# Step by step: reaching a chosen strain normal to the plane in W3MoO12 (P4/mmm) by changing the biaxial strain in the (110) plane

Here we search for the biaxial strain in the (110) plane that gives W3MoO12 (P4/mmm) a strain normal to the plane of -1.58 %, with a tolerance of 0.20 %, by running LDA calculations in VASP 6.6.1. Runs are available at -2, -1, +1 and +2 % and at no other settings.

Our starting point is -1 %, which gives 0.80 %. It helps to recall that a crystal that is stretched in a plane usually gets thinner across it. With the value too high, this points us toward +1 %, which gives -0.79 %.

A straight line through the last two runs reaches the target at about +2.0 %. The nearest available setting is +2 %, which gives -1.57 %. We are now close enough to the target of -1.58 %, and the search is complete after three runs.